Our aim is a band gap of 1.62 eV for Mg4Te2SeS (P-42m), within 0.01 eV. The setting to vary is the biaxial strain in the (001) plane, and each run is a PBEsol calculation in VASP. Runs can be done at -1, -0.5, 0, +0.5 and +1 %, but not at any setting in between or beyond.

Our starting point is 0 %, which gives 1.69 eV. We are above the target, and with only one run we cannot say which way to go. Trying +0.5 % gives 1.72 eV.

A linear estimate from the last two runs points to about -1.17 %. We use -1 %, the nearest setting we can run, and obtain 1.62 eV. This lies within the tolerance, and we stop here after three runs.